## Finding the biaxial strain in the (001) plane that gives Li2O (antifluorite) a desired density

Calculations with PET-OMAD-S in UPET are used to determine the biaxial strain in the (001) plane at which Li2O (antifluorite) reaches a density of 2.119 g/cm³, allowing a deviation of 0.008 g/cm³. Calculations are available only at -3, -2, -1 and 0 %, so the answer can be given only in terms of these settings.

At 0 %, the initial run produces 2.067 g/cm³. The present value is too low. Given that stretching a crystal usually lowers its density, the appropriate step is towards −2 %, and the run at that setting returned 2.143 g/cm³. A linear estimate based on the last two runs puts the target near −1.4 %. Since the closest setting available is −1 %, the run is made there, with a result of 2.105 g/cm³. Since the target of 2.119 g/cm³ falls between the results at −2 % and −1 %, two adjacent settings, and neither is within the tolerance, the search concludes without a match. The nearer of the two is −1 %, which gave 2.105 g/cm³, and a linear interpolation suggests that the target would be reached near −1.4 %.

All of the calculations mentioned in this section are gathered in the following table, which preserves the order in which they were made.

| strain (%) | density (g/cm³) |
|---|---|
| 0 | 2.067 |
| −2 | 2.143 |
| −1 | 2.105 |